The aim here is to find the biaxial strain in the (0001) plane at which the minimum direct gap of LaCl3 (P6_3/m) reaches 6.58 eV within 0.01 eV, using HSE06@PBE calculations in GPAW. The calculations start from structures that had already been relaxed with PBE. Runs are available at 0, +1.2, +2.4 and +3.6 % and at no other settings, which means the setting in question can only be one of these.

The first run, at +3.6 %, gives 6.30 eV.

With the first run placed at an extreme setting and its result too low, the remaining choices all lay on one side of it. The search therefore continued with +2.4 %, and the result there was 6.38 eV.

Drawing a straight line through the two most recent points puts the target at roughly −0.6 %, and the run at 0 %, the nearest available setting, yields 6.58 eV.

This lies within the tolerance, so the search ends here after three runs.